## Reaching a set volume per atom in TaWMo6 (Pm) by varying the biaxial strain in the (001) plane

The question is which biaxial strain in the (001) plane gives TaWMo6 (Pm) a volume per atom of 15.911 Å³, to within 0.020 Å³. I answered it with EAM calculations in LAMMPS. Runs are only available at -1, -0.5, 0, +0.5 and +1 %.

Starting at -1 %: 15.744 Å³. Stretching a crystal usually gives it more volume. With the current value too low, that points to 0 %, and the run there gives 15.918 Å³. Close enough to 15.911 Å³, so that ends the search after two runs. Interpolated, the exact value 15.911 Å³ falls at about -0.040 %.